Finding the biaxial strain in the (11-20) plane that gives LiF (wurtzite) a chosen strain normal to the plane

The aim is to find the biaxial strain in the (11-20) plane at which the strain normal to the plane of LiF (wurtzite) reaches 1.06 %, within 0.20 %. Calculations with PBEsol in VASP 6.6.1 are used to answer this. At settings other than -2, -1, +1 and +2 %, no runs could be done.

We start at +1 %, which gives −1.02 %. Up to this point the value was too low. It is known that a crystal that is stretched in a plane usually gets thinner across it, so the search moved to −1 % and obtained 1.13 %. The result lies close enough to 1.06 % to count as a match, and the search stopped here.